Task: among 9 crystals that contain sulfur, locate one whose maximum zone-centre phonon frequency without LO shift lies within 6.00 cm⁻¹ of 286.73 cm⁻¹. Each candidate gets its own N12 calculation in VASP. The mean atomic mass is already known for every candidate:

| candidate | structure | mean atomic mass (u) |
|---|---|---|
| BaS2 | Immm | 67.2 |
| MgZnS2 | R-3m | 38.5 |
| AlAgSiS4 | I-4 | 41.6 |
| AgGaS2 | I-42d | 60.4 |
| MgHgS2 | R-3m | 72.3 |
| SrS2 | Immm | 50.6 |
| CaS2 | Immm | 34.7 |
| Cu2ZnSnS4 | I-42m | 54.9 |
| Ag2HgSnTe3S | Cc | 118.7 |

For crystals that contain sulfur, earlier results link a higher mean atomic mass to a lower maximum zone-centre phonon frequency without LO shift in most cases. That guides which candidate comes next. We start with SrS2 and get 492.67 cm⁻¹. The result lies above the target. Next is Ag2HgSnTe3S, whose mean atomic mass is higher (118.7 u), and it yields 287.83 cm⁻¹. Ag2HgSnTe3S yields 287.83 cm⁻¹, close enough to 286.73 cm⁻¹. Done after two runs.